### NaLaTi2O6 (I-42m): the biaxial strain in the (100) plane at which a target in-plane stress is reached

The in-plane stress of NaLaTi2O6 (I-42m) is to be brought to -4.5 GPa, within 0.8 GPa, by choice of the biaxial strain in the (100) plane. Runs at several settings are calculated with PBE in VASP. Runs may be carried out at -2.4, -1.2, +1.2 and +2.4 %, and at no other settings.

First, +2.4 % is tried. This gives 7.1 GPa. It is known that more stretching needs more tensile stress. With the current value too high, the search was therefore moved to +1.2 %, which gave 3.8 GPa. The last step went the right way but not far enough, so -1.2 % is tried next. It gives -4.3 GPa. This result is accepted, as it falls within the tolerance of the target. The search required three runs.